The question is which of these 11 crystals of four elements has an effective electron mass of 0.077 mₑ, within 0.008 mₑ. The effective electron mass is calculated with r2SCAN in VASP, one candidate at a time.

For each candidate, the band gap from earlier calculations is as follows.

<table>
<tr><th>candidate</th><th>band gap (eV)</th></tr>
<tr><td>Al2Ga2InP5 (R3m)</td><td>1.56</td></tr>
<tr><td>Sc2AlInN4 (P3m1)</td><td>2.11</td></tr>
<tr><td>La2TeSO2 (C2/m)</td><td>0.58</td></tr>
<tr><td>AgHgSCl (Pmma)</td><td>1.68</td></tr>
<tr><td>Sc2AlGa3N6 (P2/m)</td><td>1.10</td></tr>
<tr><td>GaInSeS (Pmn2_1)</td><td>1.84</td></tr>
<tr><td>AlGaInSb3 (P1)</td><td>0.73</td></tr>
<tr><td>Mg5HgTe3S3 (P3m1)</td><td>0.73</td></tr>
<tr><td>Y2GaInO6 (R3)</td><td>3.47</td></tr>
<tr><td>KNaTa2O6 (P4/mmm)</td><td>2.67</td></tr>
<tr><td>ZrHfSi2O8 (Pm)</td><td>4.78</td></tr>
</table>

The choice follows a trend seen in earlier results for crystals of four elements: those with a larger band gap mostly have a larger effective electron mass as well. The first candidate is Sc2AlInN4, with an effective electron mass of 0.273 mₑ. That is too high, so the next pick has a smaller band gap: AgHgSCl, with 1.68 eV. It gives 0.363 mₑ. The result for AgHgSCl moved away from the target, against the rule of thumb, so the band gap is not all that matters here. The search goes on. To bring the value down, the next candidate has a smaller band gap: Sc2AlGa3N6 (1.10 eV). The result is 0.258 mₑ. To bring the value down, the next candidate has a smaller band gap: AlGaInSb3 (0.73 eV). The result is 0.073 mₑ. That matches the target within the tolerance, so the search stops with this crystal.